## Minimum direct gap of WMoS4 (P-6m2) as a function of pressure

Goal: the pressure where WMoS4 (P-6m2)'s minimum direct gap comes to 1.61 eV, within 0.01 eV. Calculations are done with PBE in FLEUR. The structures come from an earlier relaxation with PBE+D3(BJ). The available settings are 0, 1.5, 3 and 6 GPa, and no others.

The first run is at 1.5 GPa. It gives 1.58 eV.

Too low. One point cannot show the direction. We try 3 GPa and get 1.61 eV. The result is close enough to 1.61 eV. The search ends after two runs.